The task is to find the strain along [001] under uniaxial stress at which Ba2HfO4 (I4/mmm) has a density of 7.48 g/cm³, within 0.01 g/cm³, using PBEsol in VASP 6.6.1. Calculations are available only at the following settings: -3, -2, -1 and 0 %.

At 0 %, the first run yields 7.44 g/cm³.

The result is too low, and because stretching a crystal usually lowers its density, the next setting is -1 %. It yields 7.48 g/cm³.

With this value inside the tolerance, the search is complete after two runs.